At which biaxial strain in the (100) plane does the in-plane stress of Zr2TaMoC4 (C2/m) come to −13.9 GPa, within 2.0 GPa? PET-OMat-S calculations in UPET 0.3.1 were used to find out. No runs could be made outside the settings -3, -1.5, +1.5 and +3 %.

A first calculation at −1.5 % returned −8.3 GPa. It was known that more stretching needs more tensile stress. As the current value was too high, the search moved to −3 %, which gave −17.4 GPa. Between the neighbouring settings −3 % and −1.5 % the result crossed −13.9 GPa, but no available setting came within the tolerance. The best result was −17.4 GPa, from −3 %. A linear estimate placed the crossing near −2.4 %.